Among 14 crystals of space group I-4m2, we want one whose density is 6.3 g/cm³, within 0.1 g/cm³. The density is calculated for each candidate in turn, with PET-OMat-S in UPET. Each candidate's mean atomic mass is known beforehand and is listed here.

| candidate | mean atomic mass (u) |
|---|---|
| TiGa2Ag | 73.80 |
| LaCoAgSi2 | 72.38 |
| Be4CdSe3S2 | 44.95 |
| Cs2RbGa9 | 81.57 |
| YScAl2Ga4N8 | 36.17 |
| NbNiRuSi2 | 61.77 |
| Ti3NiPt2Ge3 | 90.04 |
| InGeBiSe4 | 101.76 |
| Hg5TeSe4 | 144.64 |
| MgZn2SeS2 | 49.69 |
| NbVO4 | 34.64 |
| CrMoC | 53.32 |
| Ga3As2N | 62.17 |
| Ga3AsP2 | 57.67 |

The choice is guided by earlier results for crystals of space group I-4m2, where a higher mean atomic mass usually came with a higher density.

First up is Be4CdSe3S2, with a density of 4.1 g/cm³.

That is too low, so we move to a crystal with a higher mean atomic mass: Cs2RbGa9, at 81.57 u. It gives 5.1 g/cm³.

Below target, so on to InGeBiSe4, where the mean atomic mass is higher (101.76 u). It gives 6.3 g/cm³.

That matches the target of 6.3 g/cm³, and the search ends with this crystal.